# Which of the crystals that contain silicon has the longitudinal speed of sound we need

This search covers 13 crystals that contain silicon and looks for a longitudinal speed of sound of 6.6 km/s within 0.2 km/s, using GFN1-xTB as implemented in tblite for one candidate after another. Below is the mean atomic mass of each candidate, known before the search starts.

| candidate | mean atomic mass (u) |
|---|---|
| Si4GeSn (P3m1) | 51 |
| HfSi5N8 (I-4) | 31 |
| Si4SnC5 (I-4m2) | 29 |
| Si4Ge5Sn2C (Cm) | 60 |
| SiGe (wurtzite) | 50 |
| Si5Ge6Sn (Pmm2) | 58 |
| SiC4 (R-3m) | 15 |
| Si7Ge5 (P3m1) | 47 |
| Si5Sn (C2/m) | 43 |
| TaSi3Ge4 (P-43m) | 69 |
| Si5Sn (P2/m) | 43 |
| SiGe2Sn3 (Imm2) | 88 |
| Co3PdSi4 (R3) | 49 |

Earlier results tell us that for crystals that contain silicon, the longitudinal speed of sound is mostly lower when the mean atomic mass is higher. That guides the choice here.

The first candidate is TaSi3Ge4. Its longitudinal speed of sound comes out as 4.5 km/s.

The result is below the target. We move to a lower mean atomic mass and pick Si5Ge6Sn (58 u), which gives 5.5 km/s.

Drawing a straight line through the last two points, we expect the target near a mean atomic mass of 46 u. So we take Si7Ge5 (47 u) and get 6.2 km/s.

Since we fell short, we look for a lower mean atomic mass. Si5Sn (C2/m), at 43 u, gives 6.6 km/s.

This is close enough to the target of 6.6 km/s, and the search ends with this crystal after four runs.